This section seeks the share of Al replaced by In that brings the lattice parameter c of GaAlN2 (P3m1) to 5.40 Å, within 0.02 Å. The calculations are done with SevenNet-l3i5 in SevenNet. Only the settings 0, 33.3, 66.7 and 100 % were available for the runs.

With 33.3 % as the first setting, the result is 5.24 Å.

One run does not reveal in which direction a higher value lies, so a second run is made at 0 %. The result is 5.13 Å.

Linear estimation from the last two runs gives about 82 %. Of the available settings, 66.7 % lies nearest, and it yields 5.39 Å.

The tolerance is satisfied at this point, which concludes the search.